Which of 14 crystals of space group P-6m2 has a formation energy of -1.819 eV/atom, within 0.080 eV/atom? We calculate the formation energy of one candidate at a time with PBE in the unnamed plane-wave code. The following table gives the known mean atomic mass of each candidate.

```
candidate,mean atomic mass (u)
Mn3Fe3Sn2,71.2
Pt4SiGe,146.8
ScAuSi,90.0
Nb3CrC2N2,47.8
TiCo4Ge,59.4
Ni7Si4,47.6
Sc3InN4,38.2
Sc2CO,29.5
RhRu3,101.5
Mn2PCl,44.1
Sc2CuPbO6,45.7
HfNbC2,73.9
MgZnO2,30.4
Ni2PBr,57.1
```

In earlier results for crystals of space group P-6m2, candidates whose mean atomic mass is higher mostly have a formation energy that is higher. This guides which one the search tries.

The first candidate is Ni7Si4, and its formation energy comes out at -0.466 eV/atom.

That is too high, so we pick a crystal with a lower mean atomic mass: Sc2CO, with 29.5 u. It gives -1.790 eV/atom.

This crystal fits the target, and the search finishes after two runs.